A prescribed volume per atom for AlFePtRh (Pmmm) and the strain along [010] under uniaxial stress required to reach it

For AlFePtRh (Pmmm), the strain along [010] under uniaxial stress is sought at which the volume per atom amounts to 13.55 Å³, with a tolerance of 0.01 Å³. Calculations with PBEsol in VASP serve to find it. The settings open to calculation are restricted to 0, +1, +2 and +3 %.

A value of 13.51 Å³ results from the first run, at 0 %. Because the current result is too low and stretching a crystal usually gives it more volume, the search proceeds to +1 %. The value found there is 13.54 Å³. This is within the tolerance, and the search ends.